Goal: find which of 9 crystals of three elements has a minimum direct gap of 2.1 eV, within 0.1 eV. We calculate the minimum direct gap one candidate at a time with PBEsol in GPAW 26.7.0. The crystal structures were relaxed beforehand with PBE.

The candidates with their known mean atomic mass:

```
candidate        mean atomic mass (u)
Zr3HfO8 (P2)                       48
YTaO4 (Cmmm)                       56
CsFeS2 (Immm)                      63
Hf3Si3N8 (Pm)                      52
AlGaO3 (Cm)                        29
Li2AgBr3 (C2/m)                    60
HfSiO4 (P6_3mc)                    45
Zn2SeS (P-4m2)                     60
ZrSiO4 (I4_1/a)                    31
```

In earlier results for crystals of three elements, those with a higher mean atomic mass mostly showed a smaller minimum direct gap. So we lean on the mean atomic mass when choosing. Run 1 is Zn2SeS, and the minimum direct gap comes out as 1.4 eV. That falls short. Trying a lower mean atomic mass with Hf3Si3N8 (52 u) gives 2.2 eV. Hf3Si3N8 meets the target with 2.2 eV, after two runs.